We searched 11 crystals of space group Pmm2 for a Fermi velocity of 3.08 ×10⁵ m/s within 0.30 ×10⁵ m/s, running LDA in Quantum ESPRESSO on one candidate at a time. The structures had been relaxed beforehand with PBE. For guidance, the mean atomic mass was already available for every candidate, as listed.

```
candidate  mean atomic mass (u)
CoNiCu2                   61.18
InCdAg2                  110.74
Mn2CoNi                   56.88
TaSiSnC                   84.94
Mn2CrCo                   55.20
AlGaBiN                   79.92
Ti2CN                     30.44
InBSbAs                   80.58
TlCdAg2                  133.13
RuWCN                     77.73
CdAg2Pb                  133.84
```

Among crystals of space group Pmm2, earlier results had shown that the Fermi velocity was mostly higher where the mean atomic mass was higher. We used this to pick candidates.

We started with Mn2CrCo, which gave 2.68 ×10⁵ m/s. Too low: the next choice was Mn2CoNi, whose mean atomic mass was higher at 56.88 u. The result was 2.09 ×10⁵ m/s. Contrary to the rule of thumb, Mn2CoNi took the result further from the target. The mean atomic mass alone did not decide the outcome, and we continued. Since the result was too low, we chose CoNiCu2, with a higher mean atomic mass of 61.18 u. It gave 2.40 ×10⁵ m/s. To bring the value up, we picked RuWCN, with a higher mean atomic mass of 77.73 u, and obtained 3.03 ×10⁵ m/s. With this result the crystal was identified, and the search was complete.